We want to find, among 10 crystals of space group P-4m2, a crystal with an elastic constant C11 of 120.1 GPa, allowing 5.0 GPa either way. The elastic constant C11 is calculated one candidate after another with PBE in Quantum ESPRESSO. The table below lists, for each candidate, the mean nearest-neighbour distance obtained in earlier calculations.

| candidate | mean nearest-neighbour distance (Å) |
|---|---|
| RbScCdN2 | 2.41 |
| Ga2AsP | 2.42 |
| Al2AsP | 2.42 |
| Al2SbP | 2.49 |
| GaAlSb2 | 2.69 |
| Al2BiAs | 2.59 |
| Ga4BiSb3 | 2.71 |
| ScInN2 | 2.13 |
| AlInP2 | 2.44 |
| ZrHfO4 | 2.08 |

Earlier results for crystals of space group P-4m2 show that mean nearest-neighbour distance and elastic constant C11 mostly move in opposite directions, so that a larger mean nearest-neighbour distance tends to go with a smaller value of elastic constant C11. We use this to guide the choice among the candidates. First we calculate ZrHfO4 and obtain an elastic constant C11 of 346.8 GPa. Since the result is too high, we choose GaAlSb2, whose mean nearest-neighbour distance of 2.69 Å is larger. The calculation gives 93.2 GPa. If the last two results are joined by a straight line, the target falls at a mean nearest-neighbour distance of about 2.63 Å. The remaining candidate closest to this is Al2BiAs, with 2.59 Å, and we find 87.0 GPa. The result for Al2BiAs moved away from the target, against the rule of thumb, so the mean nearest-neighbour distance is not all that counts. We continue the search. Since the result is too low, we choose Al2SbP, whose mean nearest-neighbour distance of 2.49 Å is smaller. The calculation gives 119.3 GPa. The result meets the condition, so this is the crystal sought, found after four runs.